**Search among crystals of space group Cm by maximum zone-centre phonon frequency without LO shift**

Calculations with rVV10 in the unnamed code are made, candidate by candidate, to find which of 10 crystals of space group Cm reaches a maximum zone-centre phonon frequency without LO shift of 1128.34 cm⁻¹ within 40.00 cm⁻¹. Listed below is the volume per atom of every candidate, as known from earlier calculations.

| candidate | volume per atom (Å³) |
|---|---|
| Ge7SnS8 | 22.7 |
| ZrHf2Se4S2 | 24.9 |
| Bi4TeSe5 | 31.4 |
| BiSb3Te2Se4 | 30.6 |
| WMoTe2S2 | 23.0 |
| GaB2PN2 | 13.8 |
| Sb4TeSe5 | 29.3 |
| AsP3 | 21.5 |
| Al3B4N7 | 11.2 |
| InB2PN2 | 14.8 |

Among crystals of space group Cm, a larger volume per atom has mostly gone with a lower maximum zone-centre phonon frequency without LO shift in earlier results. The choice of candidate is guided by this. A value of 162.67 cm⁻¹ is calculated for the first candidate, Bi4TeSe5. A smaller volume per atom is sought because the last value is too low. The candidate InB2PN2 (14.8 Å³) is taken and gives 1146.27 cm⁻¹. This result is close enough to 1128.34 cm⁻¹, and the crystal is taken as the one sought. In total, two runs were made.